Finding the thickness of a film with (11-20) faces that gives Li5NCl2 (R-3m) a chosen minimum direct gap

For Li5NCl2 (R-3m) I look for the thickness of a film with (11-20) faces at which the minimum direct gap comes to 2.032 eV, within 0.010 eV, using r2SCAN calculations in the unnamed code. Runs are possible at 3.6, 5.4, 7.2 and 9 Å, and at no other settings.

At 3.6 Å I obtain 1.455 eV. Since the first run sat at the edge of the range and fell short, I can only move in one direction. I take 7.2 Å and obtain 2.029 eV. This is near enough to 2.032 eV, and the search is finished.